To find which of 14 crystals of space group P3m1 has a Fermi velocity of 6.24 ×10⁵ m/s within 0.30 ×10⁵ m/s, calculations with r2SCAN in VASP were carried out candidate by candidate. Each candidate's mean atomic mass, known beforehand, is shown below.

\begin{tabular}{lr}
\hline
candidate & mean atomic mass (u) \\
\hline
CoNiCuIr & 93 \\
GaSnPbH & 99 \\
GaCuSeS & 61 \\
CdSnSb2 & 119 \\
ScBAs2 & 51 \\
ZnSiP2 & 39 \\
InNiAuSn & 122 \\
InAuSb2 & 139 \\
WMoN2 & 77 \\
InCuSn & 99 \\
NbWC & 96 \\
InAgSn & 114 \\
InAuSn & 144 \\
FeNiPt2 & 126 \\
\hline
\end{tabular}

For crystals of space group P3m1, earlier results indicate that the Fermi velocity is mostly higher where the mean atomic mass is higher. This was taken into account when the candidates were chosen.

1. For ZnSiP2, the first candidate, the calculation gave 3.28 ×10⁵ m/s.
2. This result is too low, so a candidate with a higher mean atomic mass was taken next: GaCuSeS, with a mean atomic mass of 61 u. It gave 2.22 ×10⁵ m/s.
3. Against the rule of thumb, GaCuSeS led away from the target. The mean atomic mass is thus not the sole factor, and further candidates were considered. A crystal with a higher mean atomic mass was needed after this low value, and GaSnPbH, at 99 u, was calculated, giving 6.35 ×10⁵ m/s.

Since the result corresponds to the target of 6.24 ×10⁵ m/s, this crystal was taken as the one sought.